This section follows a search for the isotropic strain at which the energy above the undeformed crystal of SnTe (rock salt) equals 8.2 meV/atom within 2.0 meV/atom, using r2SCAN in the unnamed code. The calculations can only be run at the following settings: +0.5, +1, +1.5, +2, +2.5 and +3 %.

A first calculation at +2.5 % yields 23.0 meV/atom. Our current result is too high. We know from physics that the energy rises as the crystal is deformed further. This points to +1.5 % as the next setting, and the calculation gives 8.5 meV/atom. With this value inside the tolerance, the search is complete after two runs.